# The shear modulus of crystals that contain oxygen and the selection of a candidate

We looked for a crystal with a shear modulus of 102.04 GPa, within 4.00 GPa, among 13 crystals that contain oxygen. Each candidate was calculated in turn with AM05 in SIESTA. Earlier calculations had already given the formation energy for every candidate. These values are collected below.

```json
[
  {"candidate": "Sc2SeO2", "structure": "I4/mmm", "formation energy (eV/atom)": -3.000},
  {"candidate": "CsLiMoO4", "structure": "F-43m", "formation energy (eV/atom)": -2.285},
  {"candidate": "Cu3AgO2", "structure": "R-3m", "formation energy (eV/atom)": -0.259},
  {"candidate": "Ba2TaAlO6", "structure": "Fm-3m", "formation energy (eV/atom)": -3.113},
  {"candidate": "Rb3K3Ag2O2", "structure": "P-4m2", "formation energy (eV/atom)": -0.559},
  {"candidate": "Ga2CdO4", "structure": "I-4", "formation energy (eV/atom)": -1.568},
  {"candidate": "TaAg2SbO6", "structure": "R-3", "formation energy (eV/atom)": -1.399},
  {"candidate": "AlInO3", "structure": "R3m", "formation energy (eV/atom)": -2.237},
  {"candidate": "AlIn2Cu3O6", "structure": "C2/m", "formation energy (eV/atom)": -1.327},
  {"candidate": "K2TaSbO6", "structure": "Fm-3m", "formation energy (eV/atom)": -2.077},
  {"candidate": "Ba2NbAlO6", "structure": "Fm-3m", "formation energy (eV/atom)": -3.153},
  {"candidate": "RbIO4", "structure": "F-43m", "formation energy (eV/atom)": -0.401},
  {"candidate": "Ba2ZrSnO6", "structure": "P4/mmm", "formation energy (eV/atom)": -2.851}
]
```

Earlier results for crystals that contain oxygen had shown that those with a higher formation energy mostly had a lower shear modulus, and this guided the choice.

1. The first candidate was Sc2SeO2, whose shear modulus came out at 33.40 GPa.
2. The value lay below the target. The next candidate therefore had a lower formation energy: Ba2NbAlO6, with -3.153 eV/atom, which gave 112.04 GPa.
3. The value lay above the target. The next candidate therefore had a higher formation energy: Ba2TaAlO6, with -3.113 eV/atom, which gave 109.57 GPa.

The search concluded after three runs without identifying the crystal. The interval from -3.113 eV/atom to -3.000 eV/atom was where its formation energy should have fallen, as judged from the results and the rule that had directed the search. None of the untried candidates had a value in that range. The closest value recorded was 109.57 GPa, belonging to Ba2TaAlO6.